**Finding the pressure that gives Mo (bcc) a chosen volume per atom**

At which pressure does the volume per atom of Mo (bcc) reach 15.38 Å³, within 0.09 Å³? This section answers the question with PBE calculations in the unnamed plane-wave code. The runs can only be made at the following settings: -2, -1, 0, 3, 7, 15, 30, 50, 75 and 100 GPa.

The search begins with a run at -2 GPa, which gives 15.91 Å³. At this point the value is too high. It is known that pressure lowers the volume per atom, so the search moves to 15 GPa. The result there is 14.99 Å³.

A linear estimate from the last two runs puts the target near 7.8 GPa. The nearest setting we can use is 7 GPa. It gives 15.39 Å³. This meets the tolerance, and the search finishes.